Using the unnamed code and r2SCAN, a series of runs was performed on CdTe (zinc blende) to locate the isotropic strain at which its shortest interatomic distance equals 2.799 Å within 0.004 Å. Only the following settings can be computed: -3, -2.5, -2, -1.5, -1, -0.5 and 0 %.

The search begins at 0 %, where the result is 2.840 Å. The result up to this point is too high. Given that stretching the lattice lengthens the bonds, the setting -0.5 % is taken next, and it gives 2.825 Å. Fitting a straight line to the two most recent points suggests about -1.37 %. The closest setting that can be used is -1.5 %, where the result is 2.797 Å. This agrees with the target of 2.799 Å within the tolerance, and the search ends after three runs.

The following table gives all runs described above, in the order in which they were made.

| strain (%) | shortest distance (Å) |
|---|---|
| 0 | 2.840 |
| -0.5 | 2.825 |
| -1.5 | 2.797 |